The question is what share of Cs replaced by K brings the mean nearest-neighbour distance of CsAgO (I4/mmm) to 2.2877 Å, give or take 0.0050 Å. It is settled by PBEsol calculations in VASP. Calculations are limited to 0, 25, 50, 75 and 100 %.

At 25 %, the first calculation gives 2.3093 Å. The value is above the target. With only one run the direction is unclear, so 0 % is tried next, giving 2.3384 Å. The last two runs, joined by a straight line, point to about 44 %. The run is made at 50 %, the nearest setting, and gives 2.2856 Å. That meets the target of 2.2877 Å within the tolerance, so no further runs are needed.

All runs described above, in the order they were made:

```
share replaced (%)  mean nearest-neighbour distance (Å)
25                                               2.3093
0                                                2.3384
50                                               2.2856
```